I now ask what strain along [110] under uniaxial stress brings the density of BN (zinc blende) to 3.538 g/cm³, allowing a tolerance of 0.007 g/cm³. To find out, I carried out a series of r2SCAN calculations in the unnamed code. The available data are limited to the settings -2.4, -1.2, 0, +1.2 and +2.4 %.

A first calculation at 0 % yields 3.503 g/cm³. The search has so far produced a value that is too low. As stretching a crystal usually lowers its density, the setting to try next is -2.4 %. Its result is 3.572 g/cm³. The straight line through the previous two results meets the target near -1.2 %. I chose -1.2 % as the closest setting and obtained 3.537 g/cm³. This lies within the tolerance of the target, so I end the search here, after three runs.